The task is to find, among 11 crystals that contain magnesium, one with a mean nearest-neighbour distance of 2.016 Å within 0.040 Å. Each candidate is calculated in turn with PBEsol in VASP 6.6.1. The table gives the known mean atomic mass of the candidates:

| candidate | mean atomic mass (u) |
|---|---|
| MgGa3InCdO8 (R3m) | 42 |
| MgScAg2 (Heusler) | 71 |
| MgGeO3 (Cmcm) | 29 |
| Mg2Ag2BiSb (P-4m2) | 99 |
| MgAl4SnO8 (C2/m) | 27 |
| Mg5TeSe4 (I-4m2) | 57 |
| SrMgO2 (Pnma) | 36 |
| Mg7Se3S4 (R3m) | 38 |
| Mg4GaSb (R-3m) | 48 |
| MgInSe2I (P2/m) | 85 |
| MgZnSn2O6 (Cm) | 42 |

For crystals that contain magnesium, earlier results suggest that a higher mean atomic mass mostly comes with a larger mean nearest-neighbour distance. The candidates are picked with this in mind.

Candidate one, MgInSe2I, has a mean nearest-neighbour distance of 2.682 Å. Above the target: a lower mean atomic mass is needed, and MgGa3InCdO8, at 42 u, gives 2.023 Å. Match found. The search is complete after two runs.